## The minimum direct gap of Cd2SeSO8 (Amm2) as a function of biaxial strain in the (001) plane

The aim is the biaxial strain in the (001) plane that brings the minimum direct gap of Cd2SeSO8 (Amm2) to 2.287 eV within 0.010 eV. The calculations use PBE in GPAW 26.7.0. Calculations are available only at -1.6, -0.8, 0, +0.8 and +1.6 %.

Starting at 0 %, we obtain 2.332 eV. The result lies above the target. To establish the direction, a second run at +0.8 % is needed, and it gives 2.282 eV.

This value falls within the tolerance, and no further runs are needed. By interpolating between the runs, we estimate that exactly 2.287 eV corresponds to about +0.720 %.